**Exercise: finding a wanted mean nearest-neighbour distance among crystals of space group Pmmn**

There are 10 candidates, all of them crystals of space group Pmmn. We want one with a mean nearest-neighbour distance of 2.1033 Å, accurate to 0.0300 Å. The calculations use r2SCAN+SOC, run in the unnamed code.

The mean atomic mass of each candidate is already known. It is listed below.

```
candidate	mean atomic mass (u)
Ag3Sn	110.58
Nb2CN	52.96
AgAu	152.42
TiTaC2	63.21
AgPt	151.48
Hf2CN	95.75
CuAg	85.71
Ti2CN	30.44
AgPd	107.15
Zr2CN	52.12
```

We can use a trend found in earlier results for crystals of space group Pmmn. In these crystals, the mean nearest-neighbour distance is mostly larger where the mean atomic mass is higher. That guides our choice.

1. A first calculation for Hf2CN yields a mean nearest-neighbour distance of 2.2668 Å.
2. That value is too high. A lower mean atomic mass should help, so we try TiTaC2 (63.21 u). The result is 2.1848 Å.
3. A straight line through the last two results puts the target at a mean atomic mass of about 30.87 u. Of the remaining crystals, Ti2CN comes nearest, with 30.44 u. It gives 2.1239 Å.

The result agrees with the target 2.1033 Å within the tolerance. The search ends with this crystal after three runs.